## MgZnO2 (P4/mmm): setting the density by biaxial strain in the (110) plane

Goal: find the biaxial strain in the (110) plane at which MgZnO2 (P4/mmm) has a density of 5.283 g/cm³ within 0.007 g/cm³, using LDA calculations in CP2K. At settings other than 0, +0.8, +1.6 and +2.4 %, no runs can be done.

A first calculation at 0 % returns 5.375 g/cm³. It is known that stretching a crystal usually lowers its density. With the current value too high, that points to +0.8 %, and the run there gives 5.327 g/cm³. From the last two results, a straight line suggests roughly +1.53 %. The nearest choice is +1.6 %, which gives 5.279 g/cm³. This falls within the tolerance, so the search for 5.283 g/cm³ ends with three runs.